# Tuning the density of Ni2SiGe (Pmc2_1) by biaxial strain in the (010) plane

We seek the biaxial strain in the (010) plane that brings the density of Ni2SiGe (Pmc2_1) to 7.202 g/cm³, within 0.009 g/cm³, using PBEsol calculations in VASP 6.6.1. Only the settings 0, +1, +2 and +3 % are available for calculation.

At 0 %, the first run gives 7.260 g/cm³. The value so far is too high. Since stretching a crystal usually lowers its density, the next setting is +1 %, on the side this indicates. It gives 7.198 g/cm³. This is within the tolerance, and the search ends.